A search over strain along [010] under uniaxial stress for a chosen volume per atom of Y2TaNbO8 (C2)

For Y2TaNbO8 (C2), the question was at which strain along [010] under uniaxial stress its volume per atom would equal 12.408 Å³, to within 0.020 Å³. Runs with r2SCAN in VASP 6.6.1 were made to answer it. Only the settings -3, -1.5, 0, +1.5 and +3 % were available for the runs.

At 0 %, the first run gave 12.297 Å³. At this stage the result was too low. It is known that stretching a crystal usually gives it more volume, so the search moved to +1.5 %. There the value was 12.411 Å³. That value was close enough to 12.408 Å³, and no further runs were made. In total the search took two runs. Interpolating between the runs, exactly 12.408 Å³ would have been reached at about +1.46 %.